The aim is to identify one of 11 crystals that contain titanium with a formation energy of -1.254 eV/atom, accurate to 0.100 eV/atom, and SevenNet-0 calculations in SevenNet 0.13.0 are carried out candidate by candidate.

As a starting point, the mean nearest-neighbour distance of every candidate is available from earlier calculations, and these values are given in the following table.

| candidate | structure | mean nearest-neighbour distance (Å) |
|---|---|---|
| TiMoN | I4_1md | 2.08 |
| TiMoB2 | I4_1md | 2.10 |
| Zr3TiSe8 | Amm2 | 2.59 |
| ZrHfTiSiO8 | P2 | 1.89 |
| Ba2HfTiO6 | P4mm | 2.16 |
| TiAu8 | I4/mmm | 2.88 |
| ZrHfTi2O8 | I-4m2 | 1.87 |
| Zr3TiSi4 | Pm | 2.58 |
| Ti2TaCo8W | R3m | 2.47 |
| TiMoSi | P-62m | 2.57 |
| TiAg3 | Cu3Au type | 2.92 |

Among crystals that contain titanium, earlier results indicate that a larger mean nearest-neighbour distance mostly goes together with a higher formation energy, which served as a guide in selecting the next candidate.

The search starts with Ba2HfTiO6, for which the calculation gives -3.276 eV/atom.

As the result falls short of the target, the search turns to a crystal with a larger mean nearest-neighbour distance, namely TiAg3 (2.92 Å), and obtains 0.080 eV/atom.

The linear estimate points to a mean nearest-neighbour distance of about 2.62 Å, and among the crystals still available Zr3TiSe8, at 2.59 Å, lies closest. It gives -1.195 eV/atom.

As this result meets the target within the tolerance, this crystal is the one being looked for, and the search was complete after three runs.